The volume per atom of W2MoSi6 (C222) depends on the biaxial strain in the (100) plane. We seek the setting that gives 13.8 Å³, within 0.1 Å³, using calculations with PET-OMAD-S in UPET 0.3.1. Runs may be carried out at -1.2, 0, +1.2 and +2.4 %, and at no other settings.

The first run, at +1.2 %, gives 13.5 Å³. Because stretching a crystal usually gives it more volume, a result that is too low tells us on which side of the current setting to look. The next run uses +2.4 % and yields 13.8 Å³. The result therefore meets the target within the tolerance. In total, two runs were needed.